From a pool of 9 crystals that contain tantalum, one candidate at a time is calculated with PBE in VASP, with the goal of finding a density of states near the Fermi level of 0.41 states/eV per atom to within 0.01 states/eV per atom.

The candidates are listed below together with their mean nearest-neighbour distance, as obtained in earlier calculations.

| candidate | structure | mean nearest-neighbour distance (Å) |
|---|---|---|
| TaNbW2 | C2/c | 2.792 |
| Ta2WMo2 | Cm | 2.729 |
| Ba2TaSbO6 | P4/mmm | 2.249 |
| ZrTiTa2Si4 | Pmm2 | 2.634 |
| TaWC2 | R-3m | 2.209 |
| CaTaO3 | cubic perovskite | 2.179 |
| HfTaC2 | P-6m2 | 2.181 |
| ZrTa2WSi4 | Pmm2 | 2.627 |
| TiTa2C3 | I4/mmm | 2.179 |

Among crystals that contain tantalum, previous calculations show that a larger mean nearest-neighbour distance generally accompanies a higher density of states near the Fermi level. The selection is informed by this correlation.

The first candidate, CaTaO3, gives a density of states near the Fermi level of 0.24 states/eV per atom.

As this falls short of the target, a crystal with a larger mean nearest-neighbour distance is chosen next: Ba2TaSbO6, with 2.249 Å, which gives 0.10 states/eV per atom.

With Ba2TaSbO6, the result diverges from the target despite the rule of thumb, suggesting that factors other than the mean nearest-neighbour distance also play a role. The search goes on. Since the result lies below the target, the next candidate should have a larger mean nearest-neighbour distance. The choice is ZrTiTa2Si4 (2.634 Å), giving 0.53 states/eV per atom.

As this exceeds the target, a crystal with a smaller mean nearest-neighbour distance is chosen next: ZrTa2WSi4, with 2.627 Å, which gives 0.41 states/eV per atom.

This crystal thus satisfies the target, and the search ends after four runs in total.